Among 13 crystals that contain lanthanum, one with an elastic constant C11 of 219.58 GPa, within 6.00 GPa, was sought. Candidates were calculated one after another with PET-OMat-S in UPET. For reference, the candidates' volumes per atom from earlier calculations were as follows.

| candidate | structure | volume per atom (Å³) |
|---|---|---|
| LaCd2Ge2 | P-3m1 | 25.4 |
| LaCoCuGe2 | I-4m2 | 17.9 |
| La2ZnRh | P4/mmm | 25.0 |
| LaCoAgGe2 | I-4m2 | 19.4 |
| LaNiAg | P-6m2 | 22.4 |
| LaGdPd4 | F-43m | 19.8 |
| LaCoAuGe2 | I-4m2 | 19.4 |
| LaCoAgSi2 | I-4m2 | 18.0 |
| La2ZnAg | P4/mmm | 27.3 |
| LaNi3Sn2 | P6/mmm | 18.7 |
| LaTi2BiO6 | P4/mmm | 12.6 |
| La2Zn3Ni4Ge3 | P6/mmm | 16.7 |
| LaAuSb2 | P4/nmm | 26.5 |

Earlier results for crystals that contain lanthanum showed that those with a larger volume per atom mostly had a lower elastic constant C11. This trend guided the choice of candidates.

1. For LaNiAg, the first candidate, the result was 80.40 GPa.
2. Too low. A smaller volume per atom was sought, and La2Zn3Ni4Ge3, at 16.7 Å³, gave 145.56 GPa.
3. The result lay below the target. The next candidate, LaTi2BiO6, had a smaller volume per atom (12.6 Å³) and gave 296.82 GPa.

The search ended without a match. Based on the results so far and the rule that guided the search, the wanted crystal was expected to have a volume per atom between 12.6 Å³ and 16.7 Å³, but no untried candidate fell in that range. The closest result was that of La2Zn3Ni4Ge3, at 145.56 GPa.